GFN1-xTB calculations with tblite locate the pressure giving GeSiC2 (C2/m) a lattice parameter c of 7.2333 Å (tolerance 0.0080 Å). Calculations are available only at 0, 1.5, 3 and 6 GPa.

A first calculation at 6 GPa yields 7.1327 Å. The current value is too low, and pressure usually shortens the lattice parameters. The search therefore moves to 1.5 GPa, with 7.2326 Å. This satisfies the tolerance, and the search is complete after two runs.